## Finding the pressure at which MgAl2C2 (P-3m1) reaches a target density

The goal is a density of 3.21 g/cm³ for MgAl2C2 (P-3m1), within 0.06 g/cm³, by adjusting the pressure. The runs below were done with PBE in the unnamed plane-wave code. The set of settings is fixed at -2, -1, 0, 3, 7, 15, 30 and 100 GPa, and runs outside that set are not possible.

The first calculation is at 0 GPa and yields 2.93 g/cm³. So far the result is too low, and because pressure raises the density, the search moves to 3 GPa. That run gives 2.99 g/cm³. The linear estimate from the last two runs is about 14.0 GPa. The nearest setting I can use is 15 GPa, and it gives 3.22 g/cm³. That counts as a match for the target, and the search is finished after three runs.

Here are all the runs described above, in the order they were made:

```json
[
  {"pressure (GPa)": 0, "density (g/cm³)": 2.93},
  {"pressure (GPa)": 3, "density (g/cm³)": 2.99},
  {"pressure (GPa)": 15, "density (g/cm³)": 3.22}
]
```